## Screening crystals of space group P-6m2 that contain carbon by maximum zone-centre phonon frequency without LO shift

We have 17 crystals of space group P-6m2 that contain carbon and want one whose maximum zone-centre phonon frequency without LO shift is 472 cm⁻¹, give or take 10 cm⁻¹. We calculate the maximum zone-centre phonon frequency without LO shift for one candidate after another with SevenNet-l3i5 in SevenNet 0.13.0. We know the bulk modulus of every candidate from earlier calculations. The table shows them.

```
candidate	bulk modulus (GPa)
TaV2C3	223
Nb3CN2	309
Ta4AlGeC2	179
Ba2Sc2As2C	54
Ca3TiAs2C	65
Na4CaCS	33
NbAlMoC	157
TaMoC2	280
MgTaInC	97
ZnCr4GeC2	150
Sr2Sc2As2C	62
HfNbC2	290
ZnCr4SnC2	156
Ta2V3C5	270
KAgMo2C2	95
Mo2SiC	194
NbAlWC	171
```

We lean on a trend from earlier results. In crystals of space group P-6m2 that contain carbon, the ones with a higher bulk modulus mostly show a higher maximum zone-centre phonon frequency without LO shift, and that tells us where to look.

We try Nb3CN2 first and find 652 cm⁻¹. Since we're above the target, we try Ta4AlGeC2, with its lower bulk modulus of 179 GPa. It gives 577 cm⁻¹. The result is above the target, so we go for a lower bulk modulus. With MgTaInC, at 97 GPa, we get 566 cm⁻¹. That is too high, so we pick a crystal with a lower bulk modulus: Na4CaCS, at 33 GPa, which gives 310 cm⁻¹. A straight line through the last two results aims at a bulk modulus near 74 GPa. So we run Ca3TiAs2C, whose bulk modulus of 65 GPa is the closest left, and get 476 cm⁻¹. That matches what we want, so this crystal is our answer.